The question to be answered is at which biaxial strain in the (001) plane the minimum direct gap of SiGeSn2O8 (P2/m) reaches 1.44 eV, within 0.02 eV. It is answered by calculations with PBEsol in Quantum ESPRESSO 7.5. Only a limited set of settings is available for the calculations, namely 0, +1.5, +3 and +4.5 %.

A starting value of 0.99 eV is obtained at +4.5 %.

The value from the first run, made at a limiting setting, is too low. The search is thus confined to one side, and +1.5 % is tried next, giving 1.30 eV.

The linear estimate from the last two runs is about +0.1 %. Since 0 % is the nearest available setting, it is chosen, and it gives 1.45 eV.

This is within the tolerance, and the search is ended.